## Choosing the biaxial strain in the (001) plane for a target in-plane stress in FeNi3Pt (I4mm)

The task is to find the biaxial strain in the (001) plane at which the in-plane stress of FeNi3Pt (I4mm) reaches -6.0 GPa, within 0.5 GPa. We answer this with PBE calculations in VASP 6.6.1. You can pick from -2, -1, +1 and +2 %, and no other settings are possible for the runs.

At +1 %, our first calculation gives 2.2 GPa. A value that is too high has to be corrected, and because more stretching needs more tensile stress, the correction means going to -1 %. That run gives -2.7 GPa.

Drawing a straight line through the last two results, the target lies near -2.3 %. The nearest available setting, -2 %, gives -5.9 GPa. The result lies within the tolerance, which completes the search.